## Which of the films that contain germanium has the wanted ionisation energy

We're looking among 10 films that contain germanium for one with an ionisation energy of 5.391 eV, give or take 0.100 eV. Each candidate is calculated with HSE06 in VASP, one after the other. Before these calculations, the crystal structures had already been relaxed with r2SCAN. Earlier calculations give us the band gap for each candidate. They are collected here:

```
candidate          crystal structure              film  band gap (eV)
Sc2Ge2Te4Se(010)                  Cm             8.6 Å           1.60
GeSn2N4(010)                  P2_1/m             8.3 Å           1.08
Si2Ge3Sn(100)                 Pmn2_1   4.0 Å, H-capped           2.80
Ge2TeSe(010)                      Cm             6.1 Å           1.19
ThGeO4(001)                   I4_1/a             5.7 Å           5.37
HfGeN2O(010)                      Cc            12.3 Å           2.98
Ge2Sb2Te5(010)                    Cm             9.0 Å           0.17
TiGeO4(100)                    I-4m2             5.6 Å           3.85
ZnCu2GeSe2S2(010)             Pmn2_1            13.2 Å           1.78
GeSn(001)                       Pmma  12.3 Å, H-capped           0.57
```

Among films that contain germanium, a larger band gap has mostly gone with a higher ionisation energy in earlier results, so we can use the band gap as a guide.

First we calculate HfGeN2O(010). The result is 5.566 eV.

Since that's too high, we look for a smaller band gap. For Si2Ge3Sn(100) the band gap is 2.80 eV, and the result is 5.407 eV.

Since the result is within the tolerance of the target value, this is the crystal we wanted.